Among 10 films that contain tin, a crystal with a work function of 4.562 eV, within 0.020 eV, is sought. Calculations with PBEsol in GPAW are carried out for one candidate after another. Earlier calculations provide the mean nearest-neighbour distance of every candidate. The values are shown below.

```
candidate          crystal structure                     film  mean nearest-neighbour distance (Å)
MnSn2(101)                    I4/mcm                    4.1 Å                                2.629
Si4Ge2SnC3(11-20)               P3m1                    6.9 Å                                1.981
Pt4Si3Ge3Sn2(010)                  –   8 Å, Pt at the surface                                2.450
Sr2Sn3Bi3(111)                     –  12 Å, Sn at the surface                                3.297
CuSn4(110)                      Ccce                   11.1 Å                                2.656
Ni3Sn(0001)                 P6_3/mmc                    4.2 Å                                2.471
InAg3Sn2(100)                      –   7 Å, Sn at the surface                                2.877
Sn2PbS3(11-20)                 P-3m1                    6.1 Å                                2.703
MoSn2(0001)                   P6_222                    4.9 Å                                2.759
Cu3Sn(0001)                 P6_3/mmc                    4.2 Å                                2.590
```

For films that contain tin, earlier results indicate that the work function mostly falls as the mean nearest-neighbour distance rises. Candidates were therefore chosen on this basis.

For the first candidate, InAg3Sn2(100), a value of 4.319 eV is found. Since the value is too low, a candidate with a smaller mean nearest-neighbour distance is chosen. CuSn4(110) (2.656 Å) gives 4.215 eV. For CuSn4(110), the value moves away from the target, which shows that the mean nearest-neighbour distance is not the only factor. The search is continued nonetheless. With the result too low, Pt4Si3Ge3Sn2(010) is taken next, as its mean nearest-neighbour distance of 2.450 Å is smaller. It gives 4.572 eV. The target 4.562 eV is thereby met, so this crystal was taken as the one looked for.